**Ge3Sb2Te3Se3 (C2/m): matching a target density by adjusting the biaxial strain in the (001) plane**

For Ge3Sb2Te3Se3 (C2/m), we look for the biaxial strain in the (001) plane at which the density comes to 5.701 g/cm³ within 0.009 g/cm³. All runs use MACE-MPA-0 and are done in MACE 0.3.16. Runs can be done at 0, +0.8, +1.6 and +2.4 %, but not at any setting in between or beyond.

A first calculation at 0 % yields 5.888 g/cm³. So far the value is too high. Since stretching a crystal usually lowers its density, the next setting to try is +0.8 %, which gives 5.827 g/cm³. A straight line through the last two runs reaches the target at about +2.45 %. The nearest available setting is +2.4 %, which gives 5.704 g/cm³. This result is close enough, so no further runs are needed.